Search among crystals of space group I4/mmm that contain oxygen for a given lattice parameter a

Among 9 crystals of space group I4/mmm that contain oxygen, one with a lattice parameter a of 3.971 Å within 0.010 Å is sought. r2SCAN+D3(BJ) calculations in the unnamed plane-wave code, one candidate at a time. Mean atomic mass, already known, for each candidate:

| candidate | mean atomic mass (u) |
|---|---|
| Na2La2Sn3O10 | 49.4 |
| Na2La2Ti3O10 | 36.9 |
| Ba2SnO4 | 65.3 |
| Ba2SiO4 | 52.4 |
| Ba2HfO4 | 73.9 |
| Na2La2Si3O10 | 33.4 |
| Ba2GeO4 | 58.8 |
| Na2La2Zr3O10 | 44.6 |
| Ca2CuBr2O2 | 47.9 |

The search is guided by earlier results for crystals of space group I4/mmm that contain oxygen: where the mean atomic mass is higher, the lattice parameter a is mostly larger as well.

First candidate: Ba2SiO4, 3.866 Å. Below the target, so a higher mean atomic mass is tried next. Ba2GeO4, at 58.8 u, gives 3.977 Å. Match found after two runs: this crystal meets 3.971 Å within tolerance.